The task is to find, among 11 crystals of space group P3m1, a crystal with a density of states near the Fermi level of 1.34 states/eV per atom, give or take 0.03 states/eV per atom. Calculations with PBE, carried out in VASP 6.6.1, are made for one candidate after another. The table below lists, for each candidate, the volume per atom obtained in earlier calculations.

| candidate | volume per atom (Å³) |
|---|---|
| Na4PBr2N | 23.508 |
| Na4PI2N | 26.924 |
| AgPd | 16.443 |
| MnFe2Co | 10.445 |
| Sn5C | 29.685 |
| VSiC2 | 11.042 |
| LaTiO3 | 13.501 |
| FePdPt | 14.540 |
| ZrHfSiN3 | 10.614 |
| SrGeCO | 19.753 |
| ZrSiSnS6 | 20.265 |

The choice of candidates is guided by what earlier results show for crystals of space group P3m1, namely that those with a larger volume per atom mostly have a lower density of states near the Fermi level. The search begins with AgPd, which yields 0.74 states/eV per atom. Because the last value is too low, the next candidate should have a smaller volume per atom. MnFe2Co, at 10.445 Å³, is chosen and yields 1.32 states/eV per atom. Because this result meets the target of 1.34 states/eV per atom within the tolerance, this crystal is the one the search was after.